We searched for the strain along [0001] under uniaxial stress that brought the band gap of AlH3 (R-3c) to 2.06 eV, within 0.02 eV, using PBE calculations in VASP 6.6.1. The available settings were -2, -1, 0, +1 and +2 %, and no runs were made at other values.

The first run, at −2 %, gave 2.30 eV. The opening run sat at one end of the range of settings, and its result was too high. That left settings on one side only, and the run at −1 % that followed gave 2.25 eV. A straight line through the last two runs reached the target at about +2.8 %. The nearest available setting was +2 %, which gave 2.00 eV. Drawing a straight line through the last two results gave about +1.3 % for the target. The run at +1 %, the nearest possible setting, gave 2.09 eV. The target of 2.06 eV lay between the results for +1 % and +2 %, but neither came within the tolerance. The closest was +1 %, with 2.09 eV. A straight line between the two results reached the target at about +1.3 %.